Runs with PET-MAD-S 1.6 in UPET 0.3.1 are used to pin down the pressure at which the lattice parameter a of AlTlAs2 (P4/mmm) equals 3.504 Å, to within 0.004 Å. Runs can only be done at 0, 1.5, 3 and 4.5 GPa. Nothing in between is available.

At 0 GPa the calculation returns 3.529 Å. 3 GPa was chosen next because pressure usually shortens the lattice parameters and the last value was too high. It comes out at 3.479 Å. Drawing a straight line through the last two points puts the target near 1.5 GPa. We run the nearest available setting, 1.5 GPa, and get 3.504 Å. That is within the tolerance of the target, so the search stops here after three runs.

All runs so far, in the order they were made:

```
pressure (GPa)	a (Å)
0	3.529
3	3.479
1.5	3.504
```